Our question concerns Fe (bcc): for which thickness of a film with (111) faces is its mean nearest-neighbour distance equal to 2.389 Å, within a tolerance of 0.002 Å? We answer it by calculation, using UPET 0.3.1 with PET-OMat-S. Only the settings 4, 5.6, 7.2 and 8.9 Å are available for the calculations.

Our starting point is 4 Å, which gives 2.316 Å. With the first run at an end of the range and its result too low, the remaining candidates lie on one side. 7.2 Å is run next and gives 2.383 Å. The last step went in the right direction but not far enough, so we go further, to 8.9 Å. This gives 2.389 Å. This is within the tolerance of the target, so the search ends here after three runs.